**Setting the mean nearest-neighbour distance of Zr2Hf3Se7S3 (P3m1) through the choice of biaxial strain in the (0001) plane**

At which biaxial strain in the (0001) plane does the mean nearest-neighbour distance of Zr2Hf3Se7S3 (P3m1) come to 2.662 Å, within 0.001 Å? This is determined with rVV10 in the unnamed code. Runs exist for -1.5, -0.75, 0, +0.75 and +1.5 % and for no other setting.

The calculation at 0 % comes first and gives 2.668 Å.

The value so far is too high. Since stretching a crystal usually moves its atoms apart, the next setting is −0.75 %, which gives 2.662 Å. This is within tolerance of the target, and the search ends.